The task is to find the pressure at which the Fermi velocity of NbRu (P4/mmm) reaches 4.72 ×10⁵ m/s, within 0.01 ×10⁵ m/s. This is answered by calculations with PBE in VASP. The settings for which runs can be made are limited to 0, 3, 6 and 12 GPa. Values between or beyond these cannot be calculated.

The search begins at 0 GPa, where the result is 4.50 ×10⁵ m/s. The first run, at the extreme setting, gave a value that was too low, which leaves only one direction open. The run at 6 GPa comes next and yields 4.62 ×10⁵ m/s. A straight line through the last two runs reaches the target at about 11.0 GPa. The nearest available setting is 12 GPa, which gives 4.72 ×10⁵ m/s. This lies within the tolerance of the target value, and no further runs are needed.

The runs described above are listed in the table below, in the order in which they were carried out.

```
pressure (GPa)  mean Fermi velocity (×10⁵ m/s)
0                                         4.50
6                                         4.62
12                                        4.72
```